Tuning the strain normal to the plane of CaMgSi2O6 (C2/c) by biaxial strain in the (001) plane

For CaMgSi2O6 (C2/c), we search for the biaxial strain in the (001) plane that gives a strain normal to the plane of -0.39 % within 0.08 %. The runs use r2SCAN in VASP. Calculations are available only at -2, -1, +1 and +2 %.

The search begins at -1 %, with a result of 0.43 %. The value so far is too high. Since a crystal that is stretched in a plane usually gets thinner across it, the next run uses +2 %. It gives -0.75 %.

Drawing a straight line through the last two results points to about +1.1 %. At the nearest setting, +1 %, the result is -0.40 %. This is within the tolerance of the target, so the search stops.

The table below lists all runs in the order in which they were made.

```
strain (%)  normal strain (%)
-1                       0.43
2                       -0.75
1                       -0.40
```